We seek the biaxial strain in the (001) plane at which ZrTi2N3 (I4/mmm) has an in-plane stress of 9.49 GPa, to within 1.00 GPa, and determine it with r2SCAN calculations in the unnamed code. We are restricted to the settings -2, -1, +1 and +2 %, since these are the only ones for which calculations can be run.

At −2 %, the starting point, the result is −14.70 GPa. It helps here to recall that more stretching needs more tensile stress. The value obtained so far is too low, so the next run uses −1 %, on the side this indicates, and yields −6.89 GPa.

A straight line through the last two runs reaches the target at about +1.1 %. The nearest setting available is +1 %, which gives 6.08 GPa. We moved the right way, though not far enough, and so continue to +2 %, which yields 11.42 GPa. The search ends without a setting that meets the tolerance. The neighbouring settings +1 % and +2 % give results on either side of 9.49 GPa, and of these +2 % comes closest, with 11.42 GPa. Interpolating linearly between them places the target at about +1.6 %.

The table below lists every run described above, in the order in which it was made.

<table>
<tr><th>strain (%)</th><th>in-plane stress (GPa)</th></tr>
<tr><td>−2</td><td>−14.70</td></tr>
<tr><td>−1</td><td>−6.89</td></tr>
<tr><td>1</td><td>6.08</td></tr>
<tr><td>2</td><td>11.42</td></tr>
</table>